The question is which of 15 crystals of space group C2 has a band gap of 2.88 eV, within 0.10 eV. The band gap is calculated with PBEsol in VASP, one candidate at a time. The mean nearest-neighbour distance of each candidate is known from earlier calculations. The values are listed below.

```
candidate    mean nearest-neighbour distance (Å)
K2Hg3Ge2S8                                2.3854
Ta3SiGe5                                  2.6240
TiSi2GeO8                                 1.6523
KInP2Te7                                  2.6587
Ge2CO6                                    1.5475
SiGe2SnO8                                 1.7191
BiSbSe3                                   2.7173
AlGa2In3Sb6                               2.7066
TaAlAs                                    2.6243
TaNbAl2S8                                 2.2667
HfSn3Se2S6                                2.5547
ZrHf5C2                                   2.2554
Mg3BeGe4P8                                2.3232
Si2SnS6                                   2.1670
Li4SiCS6                                  2.0682
```

Guide for the search: earlier results for crystals of space group C2. In these, the band gap is mostly smaller where the mean nearest-neighbour distance is larger.

Run 1: Si2SnS6. Result: 1.45 eV. The last result is too low. A crystal with a smaller mean nearest-neighbour distance is next. This is SiGe2SnO8, with a mean nearest-neighbour distance of 1.7191 Å. It gives 2.91 eV. Its value meets the target of 2.88 eV within the tolerance. The search stops with this crystal.